### The minimum direct gap of crystals that contain arsenic and the search for a wanted value

Which of 8 crystals that contain arsenic has a minimum direct gap of 1.2 eV, within 0.1 eV? Calculations with PBEsol in FLEUR MaX-R8.1 answer this, one candidate at a time. It should be said that the structures were not relaxed in these calculations but had been relaxed beforehand with r2SCAN. For guidance we have the mean atomic mass of each candidate, which is known in advance and given in the following table.

```
candidate  structure  mean atomic mass (u)
AlAs            Pa-3                 50.95
CoAsS         Pca2_1                 55.30
AlGa5As6        P3m1                 68.76
Li2ScAsS4       C2/m                 32.75
Ga3AlAs4       P-43m                 66.98
BAsO4            I-4                 24.95
CoAsS          P2_13                 55.30
Al3AsP2        I-4m2                 36.30
```

Earlier results for crystals that contain arsenic show that those with a higher mean atomic mass mostly have a smaller minimum direct gap. This guides the choice among the candidates.

Taking Ga3AlAs4 as the first candidate, we obtain a minimum direct gap of 0.7 eV. Being too low, this points towards a lower mean atomic mass. The candidate CoAsS (Pca2_1), with a mean atomic mass of 55.30 u, gives 1.1 eV. This meets the target 1.2 eV within the tolerance, and the search among the crystals concludes after two runs.